## Finding the strain along [111] under uniaxial stress that gives BP (zinc blende) a chosen shear modulus

Goal of this search: a shear modulus of 165.46 GPa for BP (zinc blende), with a tolerance of 0.40 GPa. The setting varied is strain along [111] under uniaxial stress. Calculations use PBEsol in Quantum ESPRESSO 7.5. We may pick from -2.4, -1.2, 0, +1.2 and +2.4 %. No other setting can be run.

The search begins at 0 %, with a result of 163.29 GPa. Below target. To learn which way to move, a second run is made at +2.4 %. It gives 158.66 GPa.

Next comes a linear estimate. The last two runs point to about -1.1 %. At -1.2 %, the closest setting, the result is 165.44 GPa. The search ends at -1.2 %. Its value of 165.44 GPa lies within the tolerance. Total: three runs.